### Searching among crystals that contain oxygen for a given effective electron mass

In this exercise, the effective electron mass of 14 crystals that contain oxygen is calculated candidate by candidate with PBEsol in Quantum ESPRESSO, until one is found at 0.576 mₑ within 0.030 mₑ.

Earlier work has established the minimum direct gap of all candidates. The values are as follows.

```
candidate	minimum direct gap (eV)
GaIn2Cu3O6 (P-3m1)	0.92
Li8SnO6 (R-3)	4.07
In2Ge2O7 (Fd-3m)	1.42
Sr2TaGaO6 (Fm-3m)	3.99
Ta3VO10 (P-4)	2.25
MgSnO3 (cubic perovskite)	2.04
ScIn3Cu4O8 (P2/m)	0.70
Ba2PbO4 (Pbam)	1.62
SrTiO3 (I4/mcm)	1.98
Ca2Ga2HgO6 (R-3m)	0.61
Ti2SiPb3O9 (P4/mmm)	1.17
Y2ScAlO6 (P-6m2)	3.13
K2GePbO4 (C2)	3.00
LaYH6O6 (P-6)	3.70
```

The choice is guided by a tendency seen in earlier results for crystals that contain oxygen: a larger minimum direct gap mostly goes with a larger effective electron mass.

1. Starting with Li8SnO6, we obtain 0.610 mₑ.
2. This is too high, so a crystal with a smaller minimum direct gap is taken next: Sr2TaGaO6, with a minimum direct gap of 3.99 eV. It gives 1.039 mₑ.
3. Contrary to the guide, the value for Sr2TaGaO6 departs from the target. The minimum direct gap does not account for everything, and the search is continued. Since the value is too high, the next candidate should have a smaller minimum direct gap. We choose Ta3VO10 (2.25 eV), which gives 0.647 mₑ.
4. From a linear estimate based on the last two results, the target should lie at a minimum direct gap of about 1.93 eV. The nearest candidate left is SrTiO3 (1.98 eV), which gives 0.592 mₑ.

This meets the requirement, and the search is complete after four runs.